At which biaxial strain in the (001) plane does the mean nearest-neighbour distance of Al5NiAg2 (Pmm2) reach 2.5958 Å, within 0.0010 Å? Calculations with MACE-MPA-0 in MACE are used to find out. Runs can be done only at -2.4, -1.2, 0, +1.2 and +2.4 %, and at no other settings.

The first run, at -1.2 %, gives 2.6187 Å.

This is too high, and the right direction is not yet known. At -2.4 %, the second run gives 2.6216 Å.

Since the last step made things worse, we switch to 0 %, on the opposite side. The result is 2.6150 Å.

Since the last step helped but fell short, we continue to +2.4 %. The result is 2.5960 Å.

Close enough to 2.5958 Å, so no further runs are needed.